Using SevenNet 0.13.0 with SevenNet-l3i5, several runs were made to find the share of Zr replaced by Hf at which ZrZnO3 (R3c) has a mean nearest-neighbour distance of 2.0105 Å, allowing a difference of 0.0010 Å. Calculations can only be carried out at the following settings: 0, 25, 50, 75 and 100 %.

The first run, at 0 %, gives 2.0272 Å. Since the first result was too high and it came from the setting at the very end of the range, the search had to move in the only direction left. This led to 25 %, which gave 2.0217 Å.

A straight line through the last two runs reaches the target at about 76 %. The nearest setting available is 75 %, which gives 2.0104 Å. This result is close enough to the target of 2.0105 Å, and the search stops after three runs.